### Going through crystals of space group Amm2 that contain oxygen for one with the wanted band gap

We want a crystal with a band gap of 2.541 eV, within 0.040 eV, from a list of 10 crystals of space group Amm2 that contain oxygen. Method: TPSS, program: Quantum ESPRESSO 7.5, one candidate per run. Before these calculations, all structures had been relaxed with PBE.

Known mean atomic mass values for the candidates:

| candidate | mean atomic mass (u) |
|---|---|
| BaSrZr2O6 | 50 |
| CsLiTa2O6 | 60 |
| KNbO3 | 36 |
| RbLiTa2O6 | 55 |
| CsNbO3 | 55 |
| BaSrTi2O6 | 42 |
| BaTiO3 | 47 |
| NaNbO3 | 33 |
| Ba2ZrTiO6 | 51 |
| Ba2HfTiO6 | 60 |

The choice is guided by earlier results for crystals of space group Amm2 that contain oxygen, where a higher mean atomic mass mostly came with a larger band gap.

BaSrTi2O6 goes first and gives 2.051 eV. Below target. Next is BaSrZr2O6, with a higher mean atomic mass (50 u). Result: 3.406 eV. The linear estimate points to a mean atomic mass of about 45 u. Closest among the rest is BaTiO3, with 47 u. Result: 2.565 eV. This is the crystal we were looking for, found after three runs.